Target lattice parameter c of NbBi2O6 (Pbca): search over pressure

At which pressure does the lattice parameter c of NbBi2O6 (Pbca) reach 16.1809 Å, within 0.0700 Å? Calculations with r2SCAN in the unnamed plane-wave code answer this. Calculations can be run at 0, 5, 10 and 20 GPa only.

The first run, at 0 GPa, gives 16.7664 Å. The value so far is too high. Since pressure usually shortens the lattice parameters, the next run uses 5 GPa, which gives 16.2072 Å. The result is within the tolerance, and the search stops.